Target: a density of states near the Fermi level of 0.298 states/eV per atom for HfWN2 (P-6m2), within 0.010 states/eV per atom. Setting varied: biaxial strain in the (0001) plane. Method: PBEsol in Elk 10.4.9. The structures used here were first relaxed with PBE. The tabulated values were then calculated on those fixed structures. Keep in mind that the calculations are available at -2.4, -1.2, 0, +1.2 and +2.4 % and at no other settings.

Run 1 is at -1.2 % and yields 0.232 states/eV per atom.

Too low. One run is not enough to know which way to go, so the next run is at -2.4 %. It gives 0.198 states/eV per atom.

The last two runs suggest, by a straight line, a setting of about +1.1 %. At +1.2 %, the closest available, the result is 0.357 states/eV per atom.

Drawing a straight line through the last two results, the target falls at about -0.1 %. The nearest setting we can use is 0 %. It gives 0.296 states/eV per atom.

That meets the target within the tolerance, which ends the search after four runs.